**Screening of crystals that contain scandium by band gap**

A band gap of 2.8 eV, within 0.1 eV, is the target of this search among 11 crystals that contain scandium. For each candidate, the band gap is obtained from a separate PBE calculation in CP2K. Relaxed structures from PBEsol served as input for the calculations reported here. For all candidates, the mean atomic mass is available in advance, as listed below.

```
candidate   structure  mean atomic mass (u)
LaScAl2O6       I-42m                  33.4
ScTe        NiAs type                  86.3
LaYSc2O6       P4/mmm                  41.4
ScNbSi4          F222                  41.7
Y2ScAlN4          R3m                  38.2
BaSc2ZrO6      P2_1/c                  41.4
ScInSiGeO7         P1                  33.9
Ca2ScPO6         I4/m                  25.2
ScAlInN3         Imm2                  38.1
Sc3Al2GaN6         Cm                  28.5
CaSc2TiO6        Imm2                  27.4
```

Candidates are selected using a trend found in earlier results for crystals that contain scandium: those with a higher mean atomic mass mostly have a smaller band gap.

A first calculation is made for LaYSc2O6, yielding 2.5 eV.

A lower mean atomic mass is sought in the next candidate because the last result lies below the target. This leads to ScAlInN3, with 38.1 u, which gives 1.9 eV.

Contrary to expectation, ScAlInN3 gives a value further from the target. This indicates that the mean atomic mass is not all that counts, and further candidates are considered. A lower mean atomic mass is sought in the next candidate because the last result lies below the target. This leads to Sc3Al2GaN6, with 28.5 u, which gives 2.6 eV.

Drawing a straight line through the last two points, the target should sit near a mean atomic mass of 25.8 u. Ca2ScPO6 is nearest among those left, with 25.2 u, and comes out at 4.2 eV.

The last result exceeds the target. A candidate with a higher mean atomic mass is therefore calculated: CaSc2TiO6 (27.4 u), which yields 2.8 eV.

With this result inside the tolerance, the crystal is identified as the one sought, after five runs.